**A target band gap among crystals that contain sulfur**

Our search covers 9 crystals that contain sulfur. The target is a band gap of 1.35 eV with a tolerance of 0.04 eV. Each step is one calculation with TM in VASP 6.6.1. Before these calculations, each structure had been relaxed with HSE06. The mean atomic mass of every candidate is known beforehand and is shown below.

```
candidate	structure	mean atomic mass (u)
ZnS	zinc blende	48.7
Zn2SeS	P-4m2	60.4
Ba2SO	Pnnm	80.7
AgPbAsS3	P2_1/c	81.0
Ba2SO	Cc	80.7
Ba2SO	P-3m1	80.7
AlGaTeS2	Pmm2	57.7
Mg2ZnSe2S	Cmc2_1	50.7
SrAlGaS4	P4/nbm	44.7
```

We can make use of earlier results for crystals that contain sulfur. In those, the mean atomic mass and the band gap mostly move in opposite directions, so a higher mean atomic mass points to a smaller band gap.

The search opens with SrAlGaS4, whose band gap turns out to be 2.85 eV. We are above the target, so the next crystal should have a higher mean atomic mass. Ba2SO (Pnnm) fits, with 80.7 u, and gives 2.00 eV. That is too high, so next we pick a crystal with a higher mean atomic mass: AgPbAsS3, at 81.0 u. It gives 1.35 eV. This is within the tolerance of the target, so this crystal is the one we were looking for.